The mean nearest-neighbour distance of AlNi (CsCl type) is calculated at several values of strain along [110] under uniaxial stress with PBEsol in the unnamed code, until it reaches 2.4536 Å to within 0.0010 Å. Runs can be carried out at -2.4, -1.6, -0.8 and 0 %, and nowhere in between.

The initial calculation, at 0 %, returns 2.4783 Å. At this stage the result is too high. It is known that stretching a crystal usually moves its atoms apart, so the search moved to -0.8 %, which gave 2.4691 Å. On a linear estimate from the two latest runs, the target lies near -2.15 %. The nearest setting is -2.4 %, giving 2.4539 Å. The result is within the tolerance, and no further runs are needed.

The runs discussed, in the order in which they were done:

```
strain (%)  mean nearest-neighbour distance (Å)
0                                        2.4783
-0.8                                     2.4691
-2.4                                     2.4539
```